Finding the pressure that gives LuScAl2O6 (Pmma) the wanted lattice parameter c

We seek the pressure at which LuScAl2O6 (Pmma) attains a lattice parameter c of 5.109 Å to within 0.001 Å, determining it through PBE calculations in VASP. Calculations are available only at 0, 2, 4 and 6 GPa, so the answer has to be drawn from these settings.

The opening run is made at 0 GPa and returns 5.118 Å. The result so far was too high, and since pressure usually shortens the lattice parameters, the next run used 4 GPa, which gave 5.100 Å. A linear estimate based on the two latest runs gives roughly 2.0 GPa, and the calculation at the closest available setting, 2 GPa, returns 5.109 Å. This value is within the tolerance of the target, so no further runs were needed, and the search was complete after three runs.